Task: find which of 11 crystals that contain mercury has a mean nearest-neighbour distance of 2.7325 Å, within 0.0080 Å. The mean nearest-neighbour distance is calculated for one candidate at a time, with PBE+D3(BJ) in CP2K 2026.2. The table lists the known mean atomic mass of each candidate.

```
candidate,structure,mean atomic mass (u)
Ag2HgBi,F-43m,156.3
Hg2PI,P3m1,139.8
ZnHgBiI,P3m1,150.5
Hg2SeS,P3m1,128.1
HgZnTe2,R3m,130.3
Cd3HgSe2S2,Pmm2,95.0
Hg2TeSe,Pmc2_1,151.9
CdHgTeSe,R3m,129.9
Hg6Te3SeS2,P31m,144.1
Cd2Hg2Te2SeS,Pmm2,124.0
CdHgTeS,P-4m2,118.2
```

The choice follows a trend seen in earlier results. For crystals that contain mercury, those with a higher mean atomic mass mostly have a larger mean nearest-neighbour distance.

The first run is on HgZnTe2. It gives 2.7001 Å. Too low, so we look for a higher mean atomic mass. Hg2PI has 139.8 u. It gives 2.6273 Å. The run on Hg2PI did not follow the mean atomic mass trend. The result moved away from the target. The search goes on. We are too low. A crystal with a higher mean atomic mass should help. Hg2TeSe has 151.9 u and gives 2.7280 Å. This is the crystal that was looked for. The search ends after three runs.